## Finding a crystal with a given band gap among sheets that contain indium

Task: among 14 sheets that contain indium, find one whose band gap is 0.558 eV, within 0.080 eV. Candidates are computed one after another. We use PBEsol in GPAW 26.7.0.

From earlier calculations we have the following mean nearest-neighbour distances.

```
candidate         mean nearest-neighbour distance (Å)
Al2InSe2S                                       2.415
In2Te3                                          2.905
Al5Ga4In3Te2Se10                                2.495
InF                                             2.306
ScInSb2S6                                       2.559
InSnSbTe4                                       2.995
Ga2InSe2S                                       2.437
InSiS3                                          2.248
InBiPBr                                         2.805
In3Sb3Te6SeS2                                   2.832
In3Sb3Te3Se4S2                                  2.762
InBiPCl                                         2.742
Al2GaIn3Te3Se3                                  2.610
InBiPF                                          2.526
```

The choice rests on earlier results for sheets that contain indium. There, a larger mean nearest-neighbour distance mostly comes with a smaller band gap.

We start with InBiPBr. The result is 0.000 eV. The value falls short of the target. We pick a smaller mean nearest-neighbour distance. Al2GaIn3Te3Se3 has 2.610 Å and yields 0.515 eV. This crystal is the one we were looking for. The search ends.